Aim: find among 14 crystals of space group P6_3/mmc one whose elastic constant C11 is 275.2 GPa, within 10.0 GPa. Candidates are run one by one with PBE in VASP 6.6.1.

For each candidate, the formation energy from previous calculations is listed below.

```
candidate,formation energy (eV/atom)
TiAs,-0.924
Hf2SN2,-1.775
InCuSe2,-0.281
CsLiS,-1.124
Na2LiSn,-0.174
NaLiS,-1.166
AlInO3,-2.269
Li3Sb,-0.641
RbLiS,-1.146
BaAgBi,-0.681
K3P,-0.224
VCoP2,-0.670
NaMgAs,-0.516
CsHgSb,-0.392
```

Among crystals of space group P6_3/mmc, a higher formation energy has mostly gone with a lower elastic constant C11 in earlier results. The search uses this as a guide. The calculation for BaAgBi, the first candidate, gives 79.2 GPa. As the result is below the target, the next candidate should have a lower formation energy. Hf2SN2, at -1.775 eV/atom, comes out at 283.2 GPa. This crystal is the one sought, and the search ends.